Tuning the density of In4As3P (Pmm2) by biaxial strain in the (001) plane

Aim of this experiment: find the biaxial strain in the (001) plane that brings the density of In4As3P (Pmm2) to 5.30 g/cm³ (tolerance 0.01 g/cm³). Method: GFN1-xTB, as implemented in tblite 0.8.0. For this question, only the settings 0, +1.2, +2.4 and +3.6 % are open to us in the runs.

The starting point is 0 %, with a result of 5.36 g/cm³. Known from physics: stretching a crystal usually lowers its density. With the current value too high, the search moves to +2.4 % and obtains 5.30 g/cm³. That is close enough to the target, and no further run is needed.